At which biaxial strain in the (0001) plane does the Fermi velocity of Al2BiP (R-3m) come to 11.088 ×10⁵ m/s, within 0.090 ×10⁵ m/s? Calculations with PBEsol in SIESTA 5.4.2 answer this. You may choose from -2.4, -1.2, 0, +1.2 and +2.4 %, and no other settings are possible.

A first calculation at 0 % yields 9.958 ×10⁵ m/s. Next, to find out which way to move from a value that is too low, we run at -1.2 %: 10.419 ×10⁵ m/s. The last two runs, joined by a straight line, point to about -2.9 %. At -2.4 %, the nearest setting available, the result is 11.140 ×10⁵ m/s. With this, the result is within the tolerance and we stop after three runs.

Below, each run appears in the order it was made.

\begin{tabular}{lr}
\hline
strain (\%) & mean Fermi velocity (×10⁵ m/s) \\
\hline
0 & 9.958 \\
-1.2 & 10.419 \\
-2.4 & 11.140 \\
\hline
\end{tabular}